**Finding the biaxial strain in the (001) plane that gives Cs2AlGaS4 (C2) a target density**

For Cs2AlGaS4 (C2), the biaxial strain in the (001) plane is varied until the density comes to 3.443 g/cm³ within 0.010 g/cm³. Runs use CP2K with rev-vdW-DF2. Runs are possible only at -2.4, -1.2, 0, +1.2 and +2.4 %.

At 0 %, the first calculation gives 3.304 g/cm³. With the value too low, the search moves toward −2.4 % because stretching a crystal usually lowers its density. That run gives 3.442 g/cm³. The tolerance is met, which completes the search after two runs.